TiS2 (R-3m): pressure required for a target mean nearest-neighbour distance

The pressure is sought at which TiS2 (R-3m) has a mean nearest-neighbour distance of 2.4139 Å, within 0.0010 Å, using calculations with rev-vdW-DF2 in Quantum ESPRESSO. No settings other than 0, 1, 2, 3 and 4 GPa were accessible to the calculations.

At 0 GPa, the first run yields 2.4200 Å. It is known that pressure usually brings the atoms closer together. As the current value is too high, the next run uses 2 GPa and gives 2.4073 Å. A straight line through the last two runs reaches the target at about 1.0 GPa. The nearest available setting, 1 GPa, gives 2.4134 Å. This is close enough to the target, and three runs suffice.